We ask at which isotropic strain the pressure of Ti3SiC2 (P6_3/mmc) reaches 41.6 GPa, within 3.0 GPa, and answer this with PBE calculations in the unnamed plane-wave code. No settings other than -5.27, -2.62, +1.22 and +2.45 % were considered in the runs.

The first run, at -2.62 %, gives 17.4 GPa.

The current value is too low, and the physics offers a clear guide here: compressing the lattice raises the pressure. Following this, the search turns to -5.27 %, where the value is 42.1 GPa. The value falls within the tolerance, and the search stops here, having used two runs.